At which biaxial strain in the (0001) plane does BeO (wurtzite) reach a mean nearest-neighbour distance of 1.647 Å, within 0.001 Å? This is determined by calculations with MACE-MPA-0 in MACE. No runs are provided outside the set -1, -0.5, 0, +0.5 and +1 %.

Starting value: 1.658 Å at 0 %. Value so far: too high. Physically, stretching a crystal usually moves its atoms apart. The search therefore moves to -1 %, with the result 1.646 Å. This value meets the target within the tolerance, and the search is finished after two runs. An exact value of 1.647 Å corresponds, by interpolation, to about -0.917 %.